Using PBEsol in VASP 6.6.1, candidates from 10 crystals of space group P-4m2 that contain tin are calculated one after another until one has a bulk modulus of 85.25 GPa, within 5.00 GPa. The mean nearest-neighbour distance of each candidate, known from earlier calculations:

| candidate | mean nearest-neighbour distance (Å) |
|---|---|
| Ge3Sn | 2.5249 |
| GeSn2C | 2.3506 |
| ZrTiNi2Sn2 | 2.5795 |
| SiGeSn6 | 2.6935 |
| Mg2Cu2SnSb | 2.6632 |
| ZrHf2Si4SnO16 | 1.7123 |
| SiGeSn2 | 2.6138 |
| Ge2SnPb | 2.6784 |
| SiSn2Pb | 2.7005 |
| ZrHfSn2O8 | 2.0535 |

The choice is guided by earlier results for crystals of space group P-4m2 that contain tin: where the mean nearest-neighbour distance is larger, the bulk modulus is mostly lower. The first candidate is SiGeSn2. Its bulk modulus comes out at 57.34 GPa. To bring the value up, Ge3Sn follows, whose mean nearest-neighbour distance of 2.5249 Å is smaller. Result: 58.77 GPa. Below the target. A smaller mean nearest-neighbour distance is tried with GeSn2C (2.3506 Å), which gives 78.33 GPa. Too low, so next is ZrHfSn2O8, with its smaller mean nearest-neighbour distance (2.0535 Å). It comes out at 173.79 GPa. Outcome: no match. The results and the search rule set a window for mean nearest-neighbour distance from 2.0535 Å to 2.3506 Å. No untried candidate lies in the window. The closest result was 78.33 GPa, for GeSn2C.